## Screening crystals of space group Pmm2 that contain oxygen by formation energy

Question: which of 11 crystals of space group Pmm2 that contain oxygen has a formation energy of −2.06 eV/atom, within 0.05 eV/atom? We calculate the formation energy with LAK in VASP, one candidate at a time. From earlier calculations, the volume per atom of each candidate is already known:

```
candidate  volume per atom (Å³)
KScZr2O6                  14.62
CaHf2PbO6                 14.20
KScSn2O6                  13.78
Mg2TiSnO6                 13.43
Ba2ScTaO6                 14.50
Ba2TiSnO6                 13.92
KYSO                      27.11
Sr2TiSnO6                 13.00
BaHf2PbO6                 14.63
MgZn3O4                   12.20
TiSnPb2O6                 13.65
```

In earlier results for crystals of space group Pmm2 that contain oxygen, volume per atom and formation energy mostly move in opposite directions: a larger volume per atom, a lower formation energy. That tells us where to look.

First candidate: KScSn2O6. Its formation energy comes out at −2.32 eV/atom. The value falls short. A smaller volume per atom should help, so MgZn3O4, at 12.20 Å³. It gives −2.08 eV/atom. This is the crystal that was sought, with a value matching −2.06 eV/atom.